Among 9 crystals of space group R-3m, we look for a transverse speed of sound of 2.028 km/s, to within 0.100 km/s, running PET-OMat-S in UPET for one candidate after another. Known values of the mean nearest-neighbour distance, from earlier calculations, for each candidate:

```
candidate,mean nearest-neighbour distance (Å)
FePtSi4,2.3278
Hf3RuN4,2.2161
CdPb3S4,2.9159
ScTlS2,2.7635
ZrVN2,2.1733
Ga4As3,2.6446
ZrSn3S8,2.5991
ZnGeN2,2.1020
Zr5CN4,2.2994
```

Among crystals of space group R-3m, earlier results show that a larger mean nearest-neighbour distance mostly goes with a lower transverse speed of sound, and the choice follows this.

1. For Hf3RuN4, the first candidate, the transverse speed of sound is 3.422 km/s.
2. Since the result exceeds the target, Ga4As3 follows, with a larger mean nearest-neighbour distance of 2.6446 Å, and yields 0.999 km/s.
3. Since the result falls short of the target, FePtSi4 follows, with a smaller mean nearest-neighbour distance of 2.3278 Å, and yields 2.573 km/s.
4. Above target, so the search moves to a larger mean nearest-neighbour distance: ZrSn3S8 at 2.5991 Å gives 2.395 km/s.

Outcome: no crystal found. The results and the guiding rule point to a mean nearest-neighbour distance between 2.5991 Å and 2.6446 Å for the wanted crystal, with 2.028 km/s as the aim, yet no untried candidate lies in that interval. Runs made: four runs. Closest result: 2.395 km/s, for ZrSn3S8.